Mean nearest-neighbour distance of ZnS (P6_3mc) as a function of pressure

At which pressure does the mean nearest-neighbour distance of ZnS (P6_3mc) reach 2.3092 Å, within 0.0020 Å? We answer this with calculations using Stillinger-Weber in LAMMPS. The available settings are 0, 1.5, 3 and 4.5 GPa. Values between them cannot be run.

Starting at 0 GPa, the calculation gives 2.3403 Å. The next run uses 3 GPa and gives 2.3171 Å. This choice follows from two facts: the value so far is too high, and pressure usually brings the atoms closer together. A straight line through the last two runs reaches the target at about 4.0 GPa. The nearest available setting is 4.5 GPa, and it gives 2.3084 Å. No further runs are needed, because this value is within the tolerance. In total, the search took three runs.